### Which of the crystals of space group R3m that contain selenium has the wanted transverse speed of sound

We want to find, among 16 crystals of space group R3m that contain selenium, a crystal whose transverse speed of sound is 1.83 km/s, allowing 0.05 km/s. The transverse speed of sound is calculated for one candidate after another with PBE in the unnamed plane-wave code.

The table below lists the known mean atomic mass of each candidate.

| candidate | mean atomic mass (u) |
|---|---|
| Sn4Se3S5 | 72.7 |
| MgHgTeSe | 107.9 |
| GeSnTeSe | 99.5 |
| Ge4TeSe3 | 81.9 |
| ZnBe3Se3S | 45.2 |
| Sn4Se7S | 88.3 |
| Mg4TeSe3 | 57.7 |
| Sn4SeS7 | 64.9 |
| Hf4SeS7 | 84.8 |
| NbCu3Se3S | 69.1 |
| Zn4Cd3HgSe8 | 89.4 |
| Ge4SeS7 | 49.5 |
| ZnCdSe2 | 83.9 |
| Mg3ZnSe3S | 50.9 |
| MgPb4Te2Se3 | 134.5 |
| Na3SbSe3S | 57.5 |

We are guided by earlier results for crystals of space group R3m that contain selenium, in which those with a higher mean atomic mass mostly show a lower transverse speed of sound. First we calculate Ge4TeSe3 and obtain 1.98 km/s. Too high. The next candidate, Zn4Cd3HgSe8, has a higher mean atomic mass of 89.4 u and gives 1.86 km/s. This crystal satisfies the requirement, and we can stop after two runs.